The task here is to find the pressure at which TlPbI2Cl (P4/mmm) has a lattice parameter c of 5.274 Å, allowing 0.010 Å either way. The calculations use PBEsol in Quantum ESPRESSO 7.5. For this question, I am limited to 0, 1.5, 3 and 4.5 GPa.

I start with a run at 0 GPa and obtain 5.461 Å. My result is too high at this point. Since pressure usually shortens the lattice parameters, the next setting should be 3 GPa. It gives 5.281 Å. With this I have reached 5.274 Å within the tolerance, after two runs in all.